## Screening of crystals that contain sulfur for a target minimum direct gap

Among 13 crystals that contain sulfur, a crystal with a minimum direct gap of 3.658 eV (tolerance 0.100 eV) was sought. Each candidate was calculated in turn with HSE06 in VASP. Before these calculations, all structures were relaxed with PBEsol. The mean atomic mass was known for each candidate in advance:

| candidate | structure | mean atomic mass (u) |
|---|---|---|
| MgZnCd2S4 | P3m1 | 55.34 |
| Ta3VS10 | Amm2 | 65.31 |
| RbAuS | Cmcm | 104.83 |
| CuBS2 | I-42d | 34.62 |
| AlAgSeS | Cc | 61.47 |
| Hg4SeS3 | P3m1 | 122.19 |
| MgZn2Se2S | Cmc2_1 | 57.51 |
| ZrSO | P2_13 | 46.43 |
| SnSeS | I4_1md | 76.58 |
| PbS | zinc blende | 119.63 |
| MgSc2S4 | spinel | 34.64 |
| Zn2CdS3 | P3m1 | 56.56 |
| Pb6SeS5 | P-3m1 | 123.54 |

Among crystals that contain sulfur, earlier data showed mean atomic mass and minimum direct gap mostly moving in opposite directions: a higher mean atomic mass usually meant a smaller minimum direct gap. Candidates were picked accordingly. The search started with Pb6SeS5, which gave 0.736 eV. Since the value fell short of the target, ZrSO was chosen for its lower mean atomic mass of 46.43 u. The result was 4.291 eV. A linear estimate from the last two results placed the target near a mean atomic mass of 60.16 u. The closest remaining candidate, AlAgSeS at 61.47 u, returned 2.642 eV. By linear estimate, the target corresponded to a mean atomic mass of about 52.20 u. MgZnCd2S4 was the closest remaining match at 55.34 u and gave 2.686 eV. The search was closed after four runs with no crystal found. The guiding rule and the results placed the required mean atomic mass between 46.43 u and 55.34 u. No remaining candidate had a mean atomic mass in that interval. The nearest value recorded was 4.291 eV, for ZrSO.